Tuning the strain normal to the plane of Zr2Nb3C2N3 (I4mm) through the biaxial strain in the (100) plane

Here is our question. At which biaxial strain in the (100) plane does the strain normal to the plane of Zr2Nb3C2N3 (I4mm) reach -0.96 %, within 0.20 %? We answer it with r2SCAN calculations in VASP 6.6.1. Keep in mind that only a few settings are available. They are -3, -1.5, +1.5 and +3 %.

The first run is at -1.5 %. It gives 1.17 %.
The current value is too high. Here the physics helps, since a crystal that is stretched in a plane usually gets thinner across it. The next setting is therefore +3 %. It gives -1.90 %.
A linear estimate from the last two runs points to about +1.6 %. We cannot use that exact value. The closest setting is +1.5 %, and it gives -1.01 %.
That is what we wanted. The target of -0.96 % is reached within the tolerance, and the search ends after three runs.

The table below lists every run described above, in the order in which it was made.

| strain (%) | normal strain (%) |
|---|---|
| -1.5 | 1.17 |
| 3 | -1.90 |
| 1.5 | -1.01 |